At which strain along [0001] under uniaxial stress does the maximum zone-centre phonon frequency without LO shift of NiAs (NiAs type) come to 307.99 cm⁻¹, within 2.00 cm⁻¹? This is determined by calculations with PBEsol in the unnamed code. Only -1.5, -0.75, 0, +0.75 and +1.5 % are available as settings for the runs.

The initial calculation is made at 0 % and returns 299.09 cm⁻¹. The result lies below the target. A second run at -0.75 % is made to find the direction and yields 309.28 cm⁻¹. That meets the target of 307.99 cm⁻¹ within the set tolerance, so no further runs are needed.